To find the strain along [0001] under uniaxial stress that gives AlGaO3 (R3c) a band gap of 3.85 eV within 0.01 eV, I ran PBE+D3 calculations in SIESTA 5.4.2. The geometries come from a prior relaxation with PBEsol. We can only run the calculations at 0, +0.8, +1.6 and +2.4 %.

I started at +1.6 %, which gives 3.81 eV.
Too low. One point does not tell which way to move, so the next run is at +2.4 % and gives 3.75 eV.
A straight line through the last two runs reaches the target at about +1.07 %. The nearest available setting is +0.8 %, which gives 3.86 eV.
That is within the tolerance of the target, so the search ends here.